We look for the pressure at which Hf3TiB4 (Cmmm) has a lattice parameter a of 6.580 Å. A deviation of up to 0.006 Å is accepted. Each run is a PBEsol calculation with VASP. Only the settings 0, 3, 6, 9 and 12 GPa are available for runs.

At 0 GPa, the first calculation gives 6.667 Å. The last result is too high. The relevant physics is that pressure usually shortens the lattice parameters. 6 GPa lies on the side this suggests. Its result is 6.596 Å. The direction was right, but the step was too small. The next run is at 9 GPa, and it gives 6.565 Å. None of the available settings hits the target of 6.580 Å. It sits between the results for the adjacent settings 6 GPa and 9 GPa. Both are outside the tolerance. Of the two, 9 GPa is closer, with 6.565 Å. Linear interpolation reaches the target at about 7.5 GPa.